Reaching a set mean nearest-neighbour distance in BaSrTi2O6 (P4/mmm) by varying the biaxial strain in the (100) plane

The question is which biaxial strain in the (100) plane gives BaSrTi2O6 (P4/mmm) a mean nearest-neighbour distance of 2.1413 Å, to within 0.0030 Å. I answered it with CHGNet 0.3.0 calculations in the chgnet package. Runs are only available at -2.4, -1.2, 0, +1.2 and +2.4 %.

The first run, at 0 %, gives 2.1468 Å. The value is too high, and since stretching a crystal usually moves its atoms apart, the next run uses -2.4 %. It gives 2.1200 Å. Since the target falls between -2.4 % and 0 %, I tried -1.2 % in between and got 2.1337 Å. No setting reaches 2.1413 Å within the tolerance. -1.2 % and 0 % are neighbours and bracket it, but both miss. The closest is 0 % with 2.1468 Å, and a straight line between the two results crosses 2.1413 Å at about -0.5 %.